At which biaxial strain in the (001) plane does the strain normal to the plane of W (bcc) come to -1.203 %, within 0.200 %? I answered this with PET-MAD-S 1.6 calculations in UPET. The available settings are -3, -1.5, +1.5 and +3 %. No runs are possible between or beyond these values.

I started at -3 %, which gave 2.200 %.

The current value is too high. A crystal that is stretched in a plane usually gets thinner across it, so I chose -1.5 % as the next setting. It gave 1.058 %.

A straight line through the last two runs reaches the target at about +1.5 %. The nearest setting available is +1.5 %, and it gave -1.067 %.

Since this lies within the tolerance, no further runs were needed. The search took three runs in total.

All runs mentioned so far are listed below in the order in which they were run.

```
strain (%),normal strain (%)
-3,2.200
-1.5,1.058
1.5,-1.067
```